### Finding the share of S replaced by Se that gives HfS2 (CdI2 type) a set mean nearest-neighbour distance

We want the share of S replaced by Se at which the mean nearest-neighbour distance of HfS2 (CdI2 type) reaches 2.5804 Å, within 0.0060 Å. PBE+D3(BJ) calculations in the unnamed code answer this. We can run the calculation only at 0, 12.5, 50, 75 and 100 %.

We start at 100 %. The result is 2.6698 Å. The first run used a setting at one end of the range and gave a value that is too high. Only settings on one side remain. The next run therefore uses 50 %, which gives 2.5844 Å. This meets the target of 2.5804 Å. The search ends.